Dependence of the band gap of MoSe2 (P6_3/mmc) on the number of layers

Calculations with PBE+D3(BJ), performed in GPAW, are used to find the number of layers at which MoSe2 (P6_3/mmc) has a band gap of 0.827 eV, allowing a deviation of 0.040 eV. Calculations are available only at the settings 1, 2, 3 and 5 layers.

At 2 layers, the first calculation yields 1.091 eV. Since the result is too high and its dependence on the setting is not yet known, a second calculation is made at 1 layer, giving 1.538 eV. Since the previous step led away from the target, the next setting, 3 layers, lies on the opposite side. The result is 0.919 eV. The last step went in the right direction but not far enough, so the next run is made further on, at 5 layers. It gives 0.815 eV. That result is within the tolerance, and the search is complete after four runs.